Among 13 crystals of three elements, we searched for one with a band gap of 2.55 eV, within 0.10 eV, calculating one candidate at a time with VASP at the r2SCANh level. All calculations were carried out on structures that had been relaxed beforehand using PBEsol. The following table lists the mean atomic mass, already known, for each of the candidates.

| candidate | structure | mean atomic mass (u) |
|---|---|---|
| HgCdTe2 | Cm | 142.1 |
| SnPbO3 | I4/m | 74.8 |
| ZrTiO4 | Cmmm | 33.8 |
| Zn2SeS | P-4m2 | 60.4 |
| Mg5ZnO6 | Cmmm | 23.6 |
| NaPF6 | Fm-3m | 21.0 |
| BiFeO3 | R3c | 62.6 |
| ScInN2 | P3m1 | 46.9 |
| AlBiO3 | R3c | 56.8 |
| ZnCd2Se3 | P3m1 | 87.9 |
| InAu7O4 | C2/m | 129.8 |
| TiPtSn | half-Heusler | 120.6 |
| CaZn2As2 | P-3m1 | 64.1 |

The choice among the candidates is guided by earlier results for crystals of three elements, in which a higher mean atomic mass mostly came with a smaller band gap.

Calculated first, InAu7O4 has a band gap of 1.11 eV.

The value lies below the target, and the next candidate, ZnCd2Se3, has a lower mean atomic mass of 87.9 u. It yields 1.73 eV.

On a linear estimate from the two most recent results, the target corresponds to a mean atomic mass near 32.5 u. The closest remaining candidate is ZrTiO4, at 33.8 u. Its result is 3.34 eV.

On a linear estimate, the target should be met at a mean atomic mass near 60.3 u. Zn2SeS, with a mean atomic mass of 60.4 u, is the nearest of the remaining crystals and gives 2.89 eV.

A linear estimate from the last two results places the target near a mean atomic mass of 80.5 u. The closest remaining candidate is SnPbO3, with 74.8 u. It gives 2.54 eV.

The search therefore ends with this crystal, which is the one that was sought.